**Screening crystals of space group R3m for a given density**

Using VASP 6.6.1 with r2SCAN, the density is calculated for candidates from 14 crystals of space group R3m, one at a time, until one reaches 6.45 g/cm³ within 0.20 g/cm³.

The candidates, with their previously known mean atomic masses, are these:

| candidate | mean atomic mass (u) |
|---|---|
| NaPCO | 20.5 |
| Si5Ge6Sn3 | 66.6 |
| Ti5V2C2N5 | 31.1 |
| WMoN | 97.9 |
| Mg3CdSeS3 | 45.1 |
| BiSbSe3 | 113.5 |
| ZrNbPb2O6 | 69.5 |
| SnSiO3 | 39.0 |
| MgCdSe2 | 73.7 |
| Zn3BeS4 | 41.7 |
| ZrMoSiC | 56.8 |
| FeSbO3 | 45.1 |
| TiNbPb2O6 | 65.1 |
| Si2Sn2Pb | 100.2 |

Among crystals of space group R3m, a higher mean atomic mass has mostly gone with a higher density in earlier results. This trend is used to choose which candidate to try. First to be calculated is TiNbPb2O6, with a density of 8.41 g/cm³. With the value above the target, a candidate with a lower mean atomic mass is needed, and FeSbO3 (45.1 u) gives 5.74 g/cm³. Since the result is below the target, ZrMoSiC is chosen next for its higher mean atomic mass of 56.8 u. Its result is 6.49 g/cm³. This meets the target of 6.45 g/cm³ to within tolerance, and the search among the crystals ends.